At which strain along [0001] under uniaxial stress does the mean nearest-neighbour distance of GaIn7Sb7As (R3m) reach 2.8077 Å, within 0.0010 Å? Calculations with PBE in VASP 6.6.1 answer this. Calculations are available only at -2.4, -1.2, 0, +1.2 and +2.4 %.

At +2.4 %, the first run gives 2.8144 Å. +1.2 % comes next and gives 2.8080 Å. It was chosen because the value so far is too high and stretching a crystal usually moves its atoms apart. At +1.2 %, with 2.8080 Å, the target of 2.8077 Å is met after two runs.